# Search among crystals of space group C2/m for a target band gap

Among 10 crystals of space group C2/m, I searched for one with a band gap within 0.10 eV of 3.05 eV, calculating the candidates one at a time with PW91 in GPAW. Before the calculations, the crystal structures had been relaxed with PBEsol.

The table below gives the known mean atomic mass of every candidate.

```
candidate,mean atomic mass (u)
Ag2CO3,46
CaHfNi4Si4,57
TaNO,70
Mn2Cu3,60
ZnSiO3,28
Cd4SiSnO8,52
TaAlN2O,50
Mg4SiSnO8,27
Sr3CdF8,44
TaNbAl6,54
```

I relied on a trend seen in earlier results for crystals of space group C2/m: where the mean atomic mass is higher, the band gap mostly falls.

The first candidate is TaNO, and its band gap comes out as 2.25 eV. Too low, so I looked for a lower mean atomic mass and took CaHfNi4Si4 (57 u). The result is 0.00 eV. Here the result for CaHfNi4Si4 went against the rule of thumb, away from the target. Since the mean atomic mass does not settle it, the search continues. Since the result is too low, the next candidate has a lower mean atomic mass. I chose ZnSiO3 (28 u), which gives 2.60 eV. Since the result is too low, the next candidate has a lower mean atomic mass. I chose Mg4SiSnO8 (27 u), which gives 3.06 eV. I therefore take this crystal as the answer to the search, after four runs in total.